### Setting the volume per atom of TaGe2 (P6_222) by adjusting the share of Ta replaced by Nb

Using MACE-MPA-0 in MACE, we look for the share of Ta replaced by Nb that brings the volume per atom of TaGe2 (P6_222) to 16.27 Å³, within 0.01 Å³. The set of possible runs is fixed: 0, 33.3, 66.7 and 100 %.

The first run, at 33.3 %, gives 16.23 Å³. This is below the target. With only one point, the direction is not yet clear, so we try 66.7 % next, which gives 16.27 Å³. That is close enough to the target of 16.27 Å³, and the search stops after two runs.